There are 12 crystals that contain bismuth to choose from. We want an elastic constant C11 of 315.5 GPa, with a tolerance of 5.0 GPa. VASP computes one candidate at a time with r2SCAN.

Earlier calculations give the formation energy of each candidate. The table lists these values.

| candidate | structure | formation energy (eV/atom) |
|---|---|---|
| Sr6BiSbN2 | Fm-3m | −1.1143 |
| GaIn2Bi2P | I-4m2 | −0.1009 |
| Bi2SeO2 | I4/mmm | −1.0692 |
| Si3Bi4 | P-43m | 0.3095 |
| AlBiO3 | R3c | −2.3360 |
| In2BiP | P-4m2 | −0.1386 |
| In2BiSb | P-4m2 | −0.1570 |
| In2CuBiSe2 | I-4m2 | −0.3252 |
| SrCd2Bi2 | P-3m1 | −0.4980 |
| TiPbBi2O6 | R3 | −1.8698 |
| AlIn2Bi3 | P3m1 | −0.0432 |
| ScNiBi | half-Heusler | −0.7144 |

Among crystals that contain bismuth, a higher formation energy mostly goes with a lower elastic constant C11. Earlier results show this. We use it to pick the next candidate. The first candidate is GaIn2Bi2P. Its elastic constant C11 comes out as 83.1 GPa. The result lies below the target. So we move to a lower formation energy. AlBiO3, with −2.3360 eV/atom, gives 318.3 GPa. That is the crystal we wanted. The search took two runs.